Calculations in MACE 0.3.16 with MACE-MPA-0 are used here. They should find the share of Ga replaced by Al at which Ga5Sb2As3 (R3m) reaches an elastic constant C13 of 30.85 GPa, within 0.50 GPa. The choice of settings is fixed. Calculations can be done at 40, 60, 80 and 100 %, and at no other values.

The search begins at 100 %, with a result of 39.97 GPa. At the end of the range, the first run gave a value that is too high. That leaves settings on one side only. Next is 60 %, which gives 32.64 GPa.

The change helped, but the target is not reached yet. Next is 40 %, further along. It gives 30.83 GPa. Close enough. The target of 30.85 GPa is reached, and the search ends after three runs.